For HfNb2VN4 (P2/m), the biaxial strain in the (100) plane is adjusted until the volume per atom comes to 10.78 Å³, within 0.02 Å³. The volume per atom is calculated with r2SCAN in VASP. Runs are available only at -1.6, -0.8, 0, +0.8 and +1.6 %.

At 0 %, the first run gives 10.61 Å³. So far the result is too low. Because stretching a crystal usually gives it more volume, the search moved to +0.8 %. That run gave 10.69 Å³. A linear estimate from the last two runs puts the target near +1.70 %. The closest setting is +1.6 %, which gives 10.78 Å³. This value lies close enough to the target of 10.78 Å³. The search is complete.

The table below lists all runs described above, in the order in which they were made.

| strain (%) | volume per atom (Å³) |
|---|---|
| 0 | 10.61 |
| 0.8 | 10.69 |
| 1.6 | 10.78 |